## Biaxial strain in the (001) plane needed for a given volume per atom in ZrHfO4 (I4_1/a)

This search varies the biaxial strain in the (001) plane for ZrHfO4 (I4_1/a). The target is a volume per atom of 11.043 Å³, give or take 0.020 Å³. The calculations use r2SCAN in VASP. The settings available for runs are -1, -0.5, 0, +0.5 and +1 %, and no others.

At +1 %, the first run yields 11.298 Å³. So far the result is too high. Since stretching a crystal usually gives it more volume, the next run uses +0.5 %. The result is 11.208 Å³. A straight line through the last two runs reaches the target at about -0.42 %. The nearest available setting is -0.5 %. It gives 11.033 Å³. The result lies within the tolerance. No further runs are needed.